Choosing among crystals of two elements by elastic constant C12

Exercise: which of 11 crystals of two elements has an elastic constant C12 of 37.1 GPa, within 6.0 GPa? The elastic constant C12 is calculated with PBE in GPAW, one candidate at a time. From earlier calculations, each candidate has a known volume per atom. The table gives them.

\begin{tabular}{lrr}
\hline
candidate & structure & volume per atom (Å³) \\
\hline
ZrSi & rock salt & 19.64 \\
InCu & P4/mmm & 17.75 \\
CdAg & WC type & 19.45 \\
NaBi & P4/mmm & 29.05 \\
CuBr & wurtzite & 23.72 \\
Cu3Ge & Cu3Au type & 13.00 \\
TlI & CsCl type & 39.15 \\
Pd3Ru & Cu3Au type & 14.87 \\
TaAs & I4\_1md & 17.64 \\
SnO2 & Fd-3m & 29.27 \\
NaH & rock salt & 14.06 \\
\hline
\end{tabular}

To choose, we look at earlier results for crystals of two elements. There, a lower elastic constant C12 mostly goes with a larger volume per atom.

Start with InCu. Its elastic constant C12 is 77.6 GPa. The result lies above the target. So we turn to CuBr, which has a larger volume per atom of 23.72 Å³. Its value is 36.0 GPa. This crystal is the one we were looking for.